Search over biaxial strain in the (010) plane for a chosen volume per atom of In4AsP3 (Cm)

At which biaxial strain in the (010) plane does the volume per atom of In4AsP3 (Cm) come to 25.892 Å³, within 0.030 Å³? Calculations with PET-OMAD-S in UPET answer this. No values are stored for settings other than -1, -0.5, 0, +0.5 and +1 %.

The first run, at 0 %, gives 26.084 Å³. The value so far is too high. Since stretching a crystal usually gives it more volume, the next run uses -1 %, which gives 25.748 Å³. By a linear estimate from the last two runs, the target lies at about -0.57 %. Running at -0.5 %, the nearest available setting, gives 25.909 Å³. Since this lies within the tolerance of the target, no further runs are needed.